We want the strain along [110] under uniaxial stress at which the volume per atom of Ba2ZrTiO6 (P4/mmm) reaches 13.40 Å³, within 0.01 Å³, and we find it with PBEsol calculations in the unnamed code. The runs are limited to -3, -2, -1 and 0 %, and nothing in between.

At 0 %, our first calculation gives 13.54 Å³.

Right now we are too high. Here the physics helps: stretching a crystal usually gives it more volume. That points us to -2 %, which gives 13.40 Å³. That falls inside the tolerance around the target, and we are done after two runs.